I sought the biaxial strain in the (001) plane at which the maximum atomic spin moment of VRh2Sn (I4/mmm) comes to 1.084 μB with a tolerance of 0.006 μB, running PBEsol calculations in VASP at several settings. The available data are limited to the settings -0.5, 0, +0.5 and +1 %.

The run at 0 %, with which I began, gives 1.046 μB.

The value is below the target, and a single run does not show which way to go. A second calculation at +1 % gives 1.104 μB.

A linear estimate from the last two results places the target near +0.66 %. I therefore ran at +0.5 %, the closest setting available, which gives 1.073 μB.

The search ends without a setting that satisfies the tolerance. I find the target of 1.084 μB enclosed by the results of the neighbouring settings +0.5 % and +1 %, yet both miss it by too much. The closest result is 1.073 μB, for +0.5 %. Interpolating linearly between the two, I estimate that the target would be reached at about +0.68 %.